## Search for a specified maximum zone-centre phonon frequency without LO shift in crystals that contain gallium

This section identifies which of 9 crystals that contain gallium reaches a maximum zone-centre phonon frequency without LO shift of 251 cm⁻¹ to within 5 cm⁻¹. Each candidate is calculated in turn with PET-MAD-S 1.6+D3(BJ) in UPET. For each candidate, the mean atomic mass is available in advance, as listed below.

```
candidate	structure	mean atomic mass (u)
Ga3In2As5	C2	81
Al3Ga4As7	R3m	63
GaInS2	R3m	62
LiGaTeS	R3m	59
AlGaSbP	R3m	62
YSc2GaN4	P2/m	38
ScAl2Ga3As6	P3m1	63
GaIn3Se2S2	P3m1	80
AlGa2As3	Cmc2_1	65
```

Earlier results for crystals that contain gallium show that those with a higher mean atomic mass mostly have a lower maximum zone-centre phonon frequency without LO shift. This guides the choice of candidates. YSc2GaN4 is calculated first and gives a maximum zone-centre phonon frequency without LO shift of 677 cm⁻¹. This is above the target, so a crystal with a higher mean atomic mass is next: Ga3In2As5, with 81 u. It gives 254 cm⁻¹. With a result matching 251 cm⁻¹, this crystal is the one sought, identified after two runs.